**Target formation energy: a search through crystals of space group Cmcm that contain sulfur**

The question was which of 8 crystals of space group Cmcm that contain sulfur came to a formation energy of -0.470 eV/atom, within 0.050 eV/atom. Candidates were calculated one after the other with MACE-MPA-0 in MACE. Earlier calculations had given the volume per atom for every candidate. These values are listed below.

```
candidate   volume per atom (Å³)
Ga2Tl2Te3S                31.297
BaPdS2O                   20.835
Sn2PbSeS2                 26.784
CaTe4S                    37.180
CaPdS2O                   17.732
MgSO4                     11.484
SrPdS2O                   19.582
SrScCuS3                  20.175
```

For crystals of space group Cmcm that contain sulfur, earlier results showed volume per atom and formation energy rising together: where the volume per atom was larger, the formation energy was mostly higher as well. The candidates were chosen accordingly.

A first calculation on CaTe4S gave a formation energy of -0.386 eV/atom.

The last result was above the target. Next was Ga2Tl2Te3S, chosen for its smaller volume per atom of 31.297 Å³, and it gave -0.440 eV/atom.

That matched the target of -0.470 eV/atom within the tolerance, and the search among crystals stopped here.